Finding the strain along [0001] under uniaxial stress at which Mg4SiGeO8 (P3m1) reaches a set volume per atom

We look for the strain along [0001] under uniaxial stress that brings the volume per atom of Mg4SiGeO8 (P3m1) to 10.60 Å³, within 0.01 Å³, calculating each setting with PET-MAD-S 1.6 in UPET. Only the settings -1.6, -0.8, 0, +0.8 and +1.6 % are available, so the search is limited to these values.

The search opens with a run at +1.6 %, which gives 10.79 Å³. So far the result is too high. We know that stretching a crystal usually gives it more volume, so the next run uses +0.8 %. It gives 10.74 Å³. A straight line through the last two runs reaches the target at about -1.44 %. The nearest available setting is -1.6 %, which gives 10.61 Å³. The value lies within the tolerance of the target, so no further runs are needed.

Below is the full list of runs, kept in the order in which they were done.

```
strain (%)  volume per atom (Å³)
1.6                        10.79
0.8                        10.74
-1.6                       10.61
```